### Finding a target formation energy among crystals that contain silicon

Among 11 crystals that contain silicon, the task is to find one with a formation energy of −3.2101 eV/atom, within 0.1000 eV/atom. Candidates were run with r2SCAN+D3(BJ)-ATM in the unnamed code, one by one.

The volume per atom of each candidate is known from earlier calculations and listed below.

\begin{tabular}{lrr}
\hline
candidate & structure & volume per atom (Å³) \\
\hline
Sr2HfSiO6 & Fm-3m & 11.520 \\
SiGeN2O & P2\_1 & 12.691 \\
Si2GeSnC2 & P3m1 & 15.358 \\
W2MoSi3Ge3 & C2 & 14.037 \\
ZrSiO4 & P-42\_1m & 10.125 \\
SiGeSn2O8 & Imm2 & 10.265 \\
MgZn3SiSnO8 & R3m & 10.499 \\
TiWSi2Ge2 & F222 & 14.388 \\
LaTaSi2O8 & I-4m2 & 11.741 \\
ZrTi2NbSi6Ge2 & C222 & 15.042 \\
WSi3O8 & Immm & 8.656 \\
\hline
\end{tabular}

Within crystals that contain silicon, the volume per atom and the formation energy have mostly risen together in earlier results: a larger volume per atom, a higher formation energy. That helps decide where to look. Starting with SiGeN2O, the calculated formation energy is −1.2683 eV/atom. That is too high, so a crystal with a smaller volume per atom comes next: ZrSiO4, with a volume per atom of 10.125 Å³. It gives −3.1413 eV/atom. This crystal meets the target of −3.2101 eV/atom and is the one we wanted. The search took two runs.